## Dependence of the mean nearest-neighbour distance of CoNi2PtSi4 (Pm) on strain along [001] under uniaxial stress

This section finds, by SevenNet-l3i5 calculations in SevenNet, the strain along [001] under uniaxial stress at which the mean nearest-neighbour distance of CoNi2PtSi4 (Pm) comes within 0.0004 Å of 2.2971 Å. Calculations are available only at -2, -1, 0, +1 and +2 %.

At 0 %, the calculation yields 2.3011 Å. It is known that stretching a crystal usually moves its atoms apart. As the value so far is too high, the search continued with -1 %. The result was 2.2992 Å. The straight line through the previous two results meets the target at roughly -2.1 %, so the next run is at -2 %, the closest setting available. It gives 2.2973 Å. This is within the tolerance of the target, and the search ends.